The target is a density of 4.261 g/cm³ for TiO2 (P4_2/mnm), with an accepted deviation of 0.008 g/cm³. The required biaxial strain in the (001) plane is found from a series of PET-OMat-S+D3(BJ) calculations in UPET. Runs are restricted to the settings -3, -2, -1 and 0 %.

A first calculation at 0 % yields 4.208 g/cm³. The value obtained so far is too low. Since stretching a crystal usually lowers its density, the next run is made with -2 %, which gives 4.320 g/cm³. The last two runs are joined by a straight line, which meets the target at roughly -0.9 %. A run at -1 %, the nearest available setting, yields 4.264 g/cm³. The search therefore ends, the target of 4.261 g/cm³ having been reached within the tolerance after three runs.